**Finding the strain along [0001] under uniaxial stress at which ZnO (wurtzite) reaches a target volume per atom**

Calculations with WC in SIESTA were used to determine the strain along [0001] under uniaxial stress at which ZnO (wurtzite) attains a volume per atom of 11.983 Å³, within 0.005 Å³. Within this study, runs can be made at 0, +0.75, +1.5 and +2.25 % and at no other setting.

A first calculation at +0.75 % results in 11.929 Å³. At this stage the result was too low. It is known that stretching a crystal usually gives it more volume, so +2.25 % was chosen next, giving 11.984 Å³. This lies within the tolerance, and the search for 11.983 Å³ ended after two runs.